We search 12 crystals of three elements for a density of states near the Fermi level of 0.103 states/eV per atom, within 0.020 states/eV per atom. Each candidate is calculated in turn with WC in SIESTA. All structures were first relaxed with PBE+D3(BJ). The calculations here used those structures. We already know the mean atomic mass of every candidate. The values are listed here.

| candidate | structure | mean atomic mass (u) |
|---|---|---|
| PtSnSe4 | P-3m1 | 105 |
| VPtS4 | P2/m | 62 |
| CoNiO4 | R-3m | 30 |
| NbSnS4 | P3m1 | 57 |
| VPtTe4 | P2/m | 126 |
| HfVS4 | P-6m2 | 60 |
| ScB3N4 | Pmm2 | 17 |
| VMoS4 | P-6m2 | 46 |
| VWS4 | P-6m2 | 61 |
| PtSnTe4 | P-3m1 | 137 |
| InB3N4 | Pmm2 | 25 |
| VReS4 | P-6m2 | 61 |

In earlier results for crystals of three elements, the mean atomic mass and the density of states near the Fermi level mostly rise together. A higher mean atomic mass thus points to a higher density of states near the Fermi level. This guides the choice.

The search begins with VReS4, which gives a density of states near the Fermi level of 0.817 states/eV per atom.

Since the result is too high, ScB3N4 comes next. Its mean atomic mass of 17 u is lower. The calculation gives 0.102 states/eV per atom.

The crystal matches the target within the tolerance. The search ends.